# Finding the biaxial strain in the (0001) plane at which Zn5Hg2TeS6 (R3m) reaches a given strain normal to the plane

At what biaxial strain in the (0001) plane does the strain normal to the plane of Zn5Hg2TeS6 (R3m) reach -1.521 %, to within 0.100 %? We answer this with calculations using PBEsol in VASP. In this exercise the calculations can be carried out only at the settings -2, -1, +1 and +2 %, so the answer must be chosen from among these values.

A first calculation at -1 % yields 0.723 %.
At this stage the value is too high. It is known that a crystal that is stretched in a plane usually gets thinner across it, and so the setting +2 % should bring the value closer to the target. The run gives -1.457 %.
That is close enough to -1.521 % to meet the tolerance, and the search is therefore finished.